The aim is to determine the share of Ca replaced by La at which the density of Ca (fcc) reaches 5.25 g/cm³ to within 0.30 g/cm³. The question is addressed through calculations with PBEsol in SIESTA. Runs were possible at 0, 25, 50, 75 and 100 % only, and the discussion below is confined to these settings.

The first calculation, at 0 %, gives 1.68 g/cm³. The value obtained at the extreme setting used first is too low. This leaves only the settings on one side to be examined, beginning with 50 %, for which the calculation gives 4.03 g/cm³.

A linear estimate based on the last two runs places the target near 76 %. The closest setting that can be used is 75 %, and there the result is 5.36 g/cm³. As this value is within the tolerance of the target, the search is concluded, having required three runs in total.